Question: at which strain along [0001] under uniaxial stress does Zn3Cd2Se2S3 (R3m) reach a minimum direct gap of 2.801 eV, to within 0.010 eV? The answer comes from mBJ calculations run in VASP. The crystal structures were relaxed with r2SCAN before these calculations. We only have calculations at -3, -1.5, 0, +1.5 and +3 %, so those are the settings to choose from.

At 0 %, the first result is 2.716 eV. That is too low, and one run doesn't show which way to go, so a second run follows at +1.5 %. It gives 2.615 eV. The last two points, joined by a straight line, hit the target at about -1.3 %. At -1.5 %, the nearest setting on offer, the result is 2.797 eV. This lands within the tolerance around the target of 2.801 eV, so no further runs are needed.